The question is which of 12 crystals with the rock-salt structure has a density of 15.51 g/cm³ within 0.50 g/cm³. To answer it, we calculate the density with PBEsol+D3(BJ) in GPAW, taking the candidates one by one.

To steer the search we use the mean atomic mass, which is already known for every candidate, as shown in the table below.

| candidate | mean atomic mass (u) |
|---|---|
| FeO | 35.92 |
| SrO | 51.81 |
| MgO | 20.15 |
| MgS | 28.18 |
| TiC | 29.94 |
| HfC | 95.25 |
| TaN | 97.48 |
| MgSe | 51.64 |
| HfN | 96.25 |
| KBr | 59.50 |
| ZrS | 61.64 |
| CsH | 66.96 |

Earlier results for crystals with the rock-salt structure show that those with a higher mean atomic mass mostly have a higher density, and this guides our choice among the candidates. We start with FeO, whose density comes out as 6.26 g/cm³. To raise the result, a candidate with a higher mean atomic mass is selected: HfC (95.25 u), giving 13.12 g/cm³. Since the value is too low, the search turns to a higher mean atomic mass, choosing TaN (97.48 u). It gives 15.79 g/cm³. The search ends with TaN, whose value of 15.79 g/cm³ meets the target after three runs.